I looked for one of 11 films with (110) faces with a surface energy of 0.49 J/m² within 0.07 J/m², calculating the candidates one by one with PBE in the unnamed plane-wave code.

The candidates' mean nearest-neighbour distances, from calculations done earlier, are set out in this table:

| candidate | crystal structure | film | mean nearest-neighbour distance (Å) |
|---|---|---|---|
| WSiGe(110) | I4mm | 13.9 Å | 2.581 |
| MgSe(110) | rock salt | 9.7 Å | 2.657 |
| Y2Si2O7(110) | C2/m | 10.8 Å | 1.748 |
| InP(110) | zinc blende | 4.2 Å | 2.510 |
| ZnPb(110) | CsCl type | 10.4 Å | 3.097 |
| FeCo(110) | CsCl type | 12.1 Å | 2.429 |
| Pb5Se3S2(110) | C2/m | 4.1 Å | 2.734 |
| GaSb(110) | zinc blende | 11.0 Å | 2.676 |
| TiTaSi4(110) | C2/m | 3.4 Å | 2.446 |
| MgO(110) | rock salt | 10.4 Å | 2.066 |
| CsAu(110) | CsCl type | 6.2 Å | 3.646 |

Earlier results for films with (110) faces show that those with a larger mean nearest-neighbour distance mostly have a lower surface energy, and I used that to guide the choice.

The first candidate was FeCo(110), with a surface energy of 2.30 J/m². That is too high, so the next candidate had a larger mean nearest-neighbour distance: CsAu(110), at 3.646 Å. It gave 0.12 J/m². Too low, so I moved to a crystal with a smaller mean nearest-neighbour distance, namely ZnPb(110) (3.097 Å), which gave 0.30 J/m². A straight line through the last two results puts the target at a mean nearest-neighbour distance of about 2.518 Å. Of those left, InP(110) comes nearest with 2.510 Å, and it gave 0.47 J/m². This crystal fits the target, so no further candidates needed checking.